Here the target is a lattice parameter a of 7.17 Å for GaSn3 (Fm-3m), within 0.01 Å, and the quantity we vary is the pressure. Calculations are done with CHGNet 0.3.0 in the chgnet package. Keep in mind that calculations are available only at 0, 1.5, 3 and 6 GPa, so the answer has to be one of these settings.

The first run, at 0 GPa, gives 7.43 Å. So far the result is too high. Recall that pressure usually shortens the lattice parameters. Following that, we try 1.5 GPa next and obtain 7.35 Å. From the last two runs, a linear estimate gives roughly 4.9 GPa. The closest available choice is 6 GPa, where we find 7.16 Å. The target is met within the tolerance, and the search is complete.